# A crystal with a chosen density of states near the Fermi level among films with (010) faces

Which of 12 films with (010) faces has a density of states near the Fermi level of 0.61 states/eV per atom, within 0.03 states/eV per atom? Each candidate is calculated in turn. The calculations use PBE in VASP.

The table below shows the mean nearest-neighbour distance for each candidate. These values come from earlier calculations.

| candidate | crystal structure | film | mean nearest-neighbour distance (Å) |
|---|---|---|---|
| NiPtSi2(010) | Pmc2_1 | 11.7 Å | 2.336 |
| MnRuP2(010) | Pmc2_1 | 18.3 Å | 2.260 |
| BeAlInNi3(010) | – | 12 Å, In at the surface | 2.366 |
| TaW2Mo2(010) | Fmm2 | 4.5 Å | 2.599 |
| ZrSn2(010) | Fddd | 4.8 Å | 2.986 |
| Nb2CoW2Mo(010) | – | 9 Å, Co at the surface | 2.651 |
| Al2Mo(010) | Cmmm | 6.1 Å | 2.665 |
| V3Ga(010) | Cmmm | 4.2 Å | 2.430 |
| TiW(010) | Cmmm | 13.7 Å | 2.713 |
| NiPdTe4(010) | C2/m | 8.0 Å | 2.571 |
| ZrHfTiN3(010) | Imm2 | 4.5 Å | 2.172 |
| TiMo(010) | Cmmm | 11.7 Å | 2.678 |

Earlier results cover films with (010) faces. In them, a higher density of states near the Fermi level usually accompanies a larger mean nearest-neighbour distance. That trend guides which candidate comes next. The first candidate is TiMo(010). Its density of states near the Fermi level comes out at 1.23 states/eV per atom. The result is too high. Next comes MnRuP2(010), with a smaller mean nearest-neighbour distance of 2.260 Å. Its value is 0.60 states/eV per atom. It matches the target of 0.61 states/eV per atom. The search stops after two runs.